At what strain along [11-20] under uniaxial stress does the volume per atom of Sb2Te2Se (R-3m) reach 29.34 Å³, to within 0.02 Å³? This is answered with a series of LDA calculations in CP2K 2026.2. Runs are possible at -1.5, 0, +1.5 and +3 % and at no other setting.

Starting at 0 % gives a value of 29.49 Å³. At this point the result is too high. It is known that stretching a crystal usually gives it more volume, so the search moves to -1.5 %, obtaining 29.33 Å³. This meets the target of 29.34 Å³ within the tolerance, which concludes the search.